Finding the share of Nb replaced by Ta that gives Nb2GeSe (Imm2) a target mean nearest-neighbour distance

At what share of Nb replaced by Ta does Nb2GeSe (Imm2) reach a mean nearest-neighbour distance of 2.6118 Å, within 0.0005 Å? I worked it out with WC calculations in SIESTA. I can only run the calculations at 0, 25, 50, 75 and 100 %, so the answer has to come from one of those settings.

At 50 % the first calculation gives 2.6152 Å.

That is too high, and one run doesn't tell me which way to go, so I made a second run at 0 %. It gives 2.6263 Å.

From a linear estimate on the last two runs, the target should be at about 65 %. I went with 75 %, the nearest option, and it gives 2.6115 Å.

That falls inside the tolerance, and the search took three runs in total.